## Among crystals that contain tin, a crystal with the wanted shear modulus

Out of 15 crystals that contain tin, we want the one with a shear modulus of 38 GPa within 3 GPa. The shear modulus comes from PET-OMat-S calculations in UPET, done candidate by candidate. The following table collects the mean nearest-neighbour distance of the candidates from earlier calculations.

```
candidate    structure  mean nearest-neighbour distance (Å)
Ni2HgSn          P-3m1                                2.639
InPd2Sn         P4/mmm                                2.889
SnO2          fluorite                                2.230
Sn2Pb6Se5S3         Pm                                2.945
Si3Ge4Sn3          R3m                                2.534
ZrMn2SnO6           R3                                2.082
Co2CuAg3Sn2      P-4m2                                2.734
HfGe2Sn          P-4m2                                2.672
MnSnS2            C2/m                                2.694
Mn6GaSn          P-6m2                                2.539
Fe8Si6GeSn          R3                                2.316
AlFe2Sn        Heusler                                2.596
CuPd5Sn2          Pmm2                                2.766
Mn4Co2SiSn       P-4m2                                2.477
MgCdSn2P4          I-4                                2.552
```

To pick candidates we lean on earlier results for crystals that contain tin: those with a larger mean nearest-neighbour distance mostly have a lower shear modulus.

We start with Fe8Si6GeSn, which gives 106 GPa.

Too high. The next candidate is InPd2Sn, with a larger mean nearest-neighbour distance of 2.889 Å, and it gives 18 GPa.

The linear estimate says a mean nearest-neighbour distance of about 2.759 Å. We pick CuPd5Sn2, whose mean nearest-neighbour distance of 2.766 Å is the closest available, and obtain 21 GPa.

Since we fell short, we look for a smaller mean nearest-neighbour distance. Ni2HgSn, at 2.639 Å, gives 39 GPa.

This is close enough to the target of 38 GPa, and the search ends with this crystal after four runs.